### A mean nearest-neighbour distance to order: choosing from crystals that contain oxygen

The task: find among 12 crystals that contain oxygen one whose mean nearest-neighbour distance is 1.807 Å, within 0.020 Å. I worked through the candidates one at a time with SevenNet-l3i5 in SevenNet. I started from the known mean atomic mass of each candidate:

<table>
<tr><th>candidate</th><th>mean atomic mass (u)</th></tr>
<tr><td>Sr2HfTiO6 (I4/m)</td><td>50</td></tr>
<tr><td>Nb8Ag2O21 (C2/m)</td><td>42</td></tr>
<tr><td>PNO (I2_12_12_1)</td><td>20</td></tr>
<tr><td>Ca4Al6O13 (I-43m)</td><td>23</td></tr>
<tr><td>GeO2 (C2/m)</td><td>35</td></tr>
<tr><td>LaScSi2O7 (C2)</td><td>32</td></tr>
<tr><td>HgSO4 (Pmn2_1)</td><td>49</td></tr>
<tr><td>ScAlIn2O6 (R-3)</td><td>40</td></tr>
<tr><td>Mg3CoSi2O8 (Pmc2_1)</td><td>23</td></tr>
<tr><td>Ca6SiGeO2 (P4/mmm)</td><td>37</td></tr>
<tr><td>Li6SbAsO8 (P2)</td><td>23</td></tr>
<tr><td>Lu2O3 (Ia-3)</td><td>80</td></tr>
</table>

Earlier results offer a useful hint for crystals that contain oxygen. Those with a higher mean atomic mass mostly also have a larger mean nearest-neighbour distance, so I chose with that in mind.

The search opens with Nb8Ag2O21, whose mean nearest-neighbour distance turns out to be 2.001 Å.

That is too high, so next comes a crystal with a lower mean atomic mass: LaScSi2O7, with 32 u. It gives 1.749 Å.

A straight line through the last two results puts the target at a mean atomic mass of about 34 u. Of the remaining candidates, GeO2 comes nearest (35 u), and it gives 1.816 Å.

With this, the search is over: this crystal is the one I was after.